The biaxial strain in its plane at which ZrAsBr (single layer) has a minimum direct gap of 1.873 eV (tolerance 0.006 eV) is determined from a series of LDA calculations with FLEUR. The calculations used structures previously relaxed with PBE. Calculations are available only at 0, +1, +2 and +4 %.

An initial calculation at 0 % gives 1.820 eV.

The value from the first run, taken at the outermost setting, was too low. This left one side of the range open, and +1 % was tried next, with the result 1.870 eV. This is within the tolerance of the target, and the search ends.